Mean nearest-neighbour distance of HfO2 (Pca2_1) as a function of strain along [010] under uniaxial stress

Target: mean nearest-neighbour distance of HfO2 (Pca2_1) at 2.0576 Å ± 0.0007 Å. Variable: strain along [010] under uniaxial stress. Method PET-MAD-S 1.6, program UPET. Runs are available only at -2.4, -1.6, -0.8 and 0 %.

Start at 0 %. Result: 2.0629 Å. -0.8 % was chosen next because stretching a crystal usually moves its atoms apart and the value so far is too high. It gives 2.0580 Å. That meets the tolerance. No further runs needed.